## Matching a target estimated Vickers hardness within a set of crystals that contain aluminium

We searched 11 crystals that contain aluminium for an estimated Vickers hardness of 5.22 GPa (within 0.30 GPa). The estimated Vickers hardness of each candidate was computed in turn with PET-OMat-S in UPET. Earlier calculations give the mean nearest-neighbour distance for every candidate, as summarised in the following table.

\begin{tabular}{lr}
\hline
candidate & mean nearest-neighbour distance (Å) \\
\hline
Al3GaSb3As (Amm2) & 2.6017 \\
AlIn2Sb2As (P3m1) & 2.6726 \\
AlIn5P6 (Pmm2) & 2.5092 \\
Al2PN (Cm) & 2.0294 \\
AlGa3In2N6 (Pm) & 1.9780 \\
AlGaIn2AsP3 (Pmm2) & 2.4587 \\
Al5SbAs3P (Cm) & 2.4664 \\
Al2InAsN2 (I-4m2) & 2.0883 \\
AlSb (zinc blende) & 2.6977 \\
Al2GaInSb4 (Pm) & 2.7144 \\
Al5Ga2InAs2N6 (Imm2) & 2.0138 \\
\hline
\end{tabular}

For crystals that contain aluminium, earlier results indicate that the estimated Vickers hardness is mostly lower where the mean nearest-neighbour distance is larger. We rely on this when choosing candidates.

The first candidate is AlSb, with an estimated Vickers hardness of 4.26 GPa. Being below the target, this calls for a candidate with a smaller mean nearest-neighbour distance. Al3GaSb3As, at 2.6017 Å, gives 4.47 GPa. The result falls short of the target, which points to a smaller mean nearest-neighbour distance. We therefore take AlIn5P6 (2.5092 Å) and obtain 5.05 GPa. This meets the target of 5.22 GPa within the tolerance, so the search ends with this crystal.